On the dependence of the mean nearest-neighbour distance of PbS (rock salt) on share of Pb replaced by Mg

The aim is to find, by calculation with MACE-MPA-0 in MACE, the share of Pb replaced by Mg for which the mean nearest-neighbour distance of PbS (rock salt) equals 2.746 Å within 0.020 Å. Calculations are available at 0, 25, 50, 75 and 100 % and at no other settings.

A first calculation is made at 100 % and returns 2.607 Å. The first run was placed at one end of the range of settings, and its result came out too low. Only settings on one side are left to try, so the search moves to 75 %, which gives 2.744 Å. With this result inside the tolerance, the search stops here, having taken two runs.